The goal is to find, among 9 point defects in crystals that contain indium, one with a maximum gap near the Fermi level of 0.782 eV to within 0.080 eV. We compute the maximum gap near the Fermi level candidate by candidate, using r2SCAN in the unnamed code. From earlier calculations we already know the change in volume per atom of each candidate:

| candidate | crystal structure | defect | change in volume (%) |
|---|---|---|---|
| InAgS2 | I-42d | Cd-doped, cell of 32 atoms | −0.302 |
| KInP2S7 | C2 | Si-doped, cell of 33 atoms | 0.473 |
| Ga7InP8 | I-4m2 | As-doped, cell of 32 atoms | 0.706 |
| La2ScInO6 | P2_1/c | Sn-doped, cell of 40 atoms | 0.855 |
| InSb | zinc blende | Mo-doped, cell of 32 atoms | −0.971 |
| LiInSe2 | I4_1/amd | Cl-doped, cell of 32 atoms | −0.586 |
| GaIn2AsP2 | Cm | Hg-doped, cell of 36 atoms | −0.236 |
| AlGaInSb3 | Cm | Ge-doped, cell of 36 atoms | −1.221 |
| InP | zinc blende | Lu-doped, cell of 32 atoms | 0.870 |

Here is what guides the choice: among point defects in crystals that contain indium, a larger change in volume per atom mostly goes with a larger maximum gap near the Fermi level, going by earlier results. Starting with Cl-doped LiInSe2, we get a maximum gap near the Fermi level of 0.526 eV. Below the target. Next is Cd-doped InAgS2, whose change in volume per atom is larger at −0.302 %, giving 0.860 eV. So this is the crystal we were looking for.